A lattice parameter a of 3.319 Å, within 0.010 Å, is wanted from one of 10 crystals of space group P4/mmm that contain nitrogen. Calculations with PBEsol in ABINIT test the candidates one after another.

The candidates and their known mean atomic mass are as follows.

| candidate | mean atomic mass (u) |
|---|---|
| Ti4CN3 | 31 |
| YAl5N6 | 26 |
| TiCrN2 | 32 |
| ZrTi3N4 | 36 |
| HfCrN2 | 65 |
| ZrCrN2 | 43 |
| ZrTaCN | 75 |
| HfTiN2 | 64 |
| Zr4CN3 | 52 |
| Mn2GaNiN | 50 |

Among crystals of space group P4/mmm that contain nitrogen, those with a higher mean atomic mass mostly have a larger lattice parameter a, according to earlier results. The search follows this.

We start with YAl5N6, which gives 3.052 Å. The result falls short of the target, so a higher mean atomic mass is needed. Mn2GaNiN has 50 u and gives 3.713 Å. A straight line through the last two results puts the target at a mean atomic mass of about 36 u. The closest remaining candidate is ZrTi3N4, at 36 u. It gives 3.056 Å. With a straight line through the last two results, we expect the target near a mean atomic mass of 42 u. We take ZrCrN2 (43 u) and get 3.114 Å. After four runs, no crystal reached the target of 3.319 Å. The results and the search rule point to a mean atomic mass between 43 u and 50 u. None of the untried candidates falls there. The closest was ZrCrN2, with 3.114 Å.